This section determines the strain along a shortest lattice vector under uniaxial stress at which the electron affinity of VReS4 (single layer) reaches 4.64 eV, within 0.02 eV, using HSE06 calculations in Quantum ESPRESSO. A relaxation with PBE preceded these calculations and supplied the crystal structures. Calculations are available only at the settings 0, +1.5, +3 and +4.5 %.

At +1.5 %, the initial run gives 4.52 eV. To learn which way to move from a value below the target, a second calculation is carried out at 0 %. It gives 4.40 eV. The last two runs, joined by a straight line, point to roughly +3.0 %. At +3 %, the closest setting that can be used, the result is 4.63 eV. The result therefore matches the target of 4.64 eV within the tolerance, and no further runs are needed.